### Screening crystals of space group Pmmm for a target maximum atomic spin moment

Target: a maximum atomic spin moment of 2.678 μB, within 0.080 μB, among 12 crystals of space group Pmmm. Each candidate is calculated in turn with PBEsol+SOC in VASP 6.6.1. Before the calculations, each structure was relaxed with PBEsol. Earlier calculations give the density of states near the Fermi level of each candidate, listed below.

```
candidate,DOS within 0.2 eV of the Fermi level (states/eV per atom)
FeCoPdPt,0.75
MnZnNiRh,0.47
AlFeNiIr,0.90
AlCoNiIr,1.23
CoPdPtRu,1.51
MnAlNiRh,0.39
CoCuPdPt,1.34
MnGaNiRh,0.41
Mn2PdPt,0.49
MnAlNiIr,0.46
Co3Ni2IrRu2,1.24
FeCoNiPt,0.74
```

For crystals of space group Pmmm, earlier results show that a higher density of states near the Fermi level mostly goes with a smaller maximum atomic spin moment, and the choice of candidates follows this. First, AlCoNiIr is calculated: 1.028 μB. The result is too low. Next is Mn2PdPt, whose density of states near the Fermi level is lower (0.49 states/eV per atom), giving 3.810 μB. The last two results, joined by a straight line, point to a density of states near the Fermi level of about 0.79 states/eV per atom. The nearest candidate left is FeCoPdPt (0.75 states/eV per atom), which gives 2.970 μB. A straight line through the last two results puts the target at a density of states near the Fermi level of about 0.84 states/eV per atom. Of those left, AlFeNiIr comes nearest (0.90 states/eV per atom) and gives 2.681 μB. This lies within tolerance, so this crystal is the one sought.